To identify which of 11 crystals that contain cadmium had a band gap of 2.149 eV within 0.100 eV, the candidates were calculated individually with G0W0@PBE in ABINIT 10.8.3. The calculations used structures that had previously been relaxed with PBE+D3(BJ).

Values of the mean atomic mass, already known for every candidate, are given in the table below.

```json
[
  {"candidate": "CdCl2", "structure": "P4_2/nmc", "mean atomic mass (u)": 61.1},
  {"candidate": "MgCdCl4", "structure": "P2/m", "mean atomic mass (u)": 46.4},
  {"candidate": "CdHgBr4", "structure": "P-4m2", "mean atomic mass (u)": 105.4},
  {"candidate": "MgCdPI", "structure": "P3m1", "mean atomic mass (u)": 73.6},
  {"candidate": "CdSe", "structure": "P3_221", "mean atomic mass (u)": 95.7},
  {"candidate": "CdS", "structure": "wurtzite", "mean atomic mass (u)": 72.2},
  {"candidate": "CdHgI2Br2", "structure": "P-4m2", "mean atomic mass (u)": 121.1},
  {"candidate": "Cd3SeS2", "structure": "C2", "mean atomic mass (u)": 80.1},
  {"candidate": "CdH2O2", "structure": "P3m1", "mean atomic mass (u)": 29.3},
  {"candidate": "CdS", "structure": "zinc blende", "mean atomic mass (u)": 72.2},
  {"candidate": "TiCdCl2O2", "structure": "Pmm2", "mean atomic mass (u)": 43.9}
]
```

Earlier results for crystals that contain cadmium showed that those with a higher mean atomic mass mostly had a smaller band gap, and this guided the choice of candidates.

1. The first candidate was TiCdCl2O2, whose band gap came out as 4.168 eV.
2. As the value exceeded the target, the next candidate was Cd3SeS2, whose mean atomic mass was higher at 80.1 u. The result was 1.182 eV.
3. To raise the result, a candidate with a lower mean atomic mass was selected, namely CdCl2 (61.1 u). It gave 4.668 eV.
4. A linear estimate based on the last two results gave a mean atomic mass of about 74.8 u. The candidate MgCdPI, with 73.6 u, was closest and resulted in 1.129 eV.
5. As the value fell short of the target, the next candidate was CdS (wurtzite), whose mean atomic mass was lower at 72.2 u. The result was 2.200 eV.

This result identified the crystal that had been sought, after five runs.